## Screening crystals of space group I-4m2 that contain oxygen for a chosen volume per atom

Here 11 crystals of space group I-4m2 that contain oxygen are screened for a volume per atom of 18.0 Å³, with a tolerance of 0.4 Å³, by calculating one candidate after the other with PBE in VASP.

The mean atomic mass is already known for every candidate and is listed below.

| candidate | mean atomic mass (u) |
|---|---|
| TiRuO4 | 35 |
| HfSiO4 | 45 |
| Bi2Te2O | 138 |
| Mg2ZnO3 | 27 |
| Zn2SnO3 | 50 |
| TaNbO | 97 |
| SnBi2O5 | 77 |
| Tb2GeO | 102 |
| MgZn2O3 | 34 |
| MgO | 20 |
| La2O3 | 65 |

Among crystals of space group I-4m2 that contain oxygen, earlier results indicate that a higher mean atomic mass usually goes with a larger volume per atom. That trend is used to guide the search.

The first candidate is MgO, and its volume per atom comes out at 12.2 Å³.

Being too low, this calls for a candidate with a mean atomic mass that is higher. Zn2SnO3, at 50 u, gives 14.5 Å³.

Drawing a straight line through the two most recent results suggests a mean atomic mass near 96 u, so the next candidate is TaNbO, with 97 u, which yields 17.8 Å³.

This is the one we were after, which ends the search after three runs.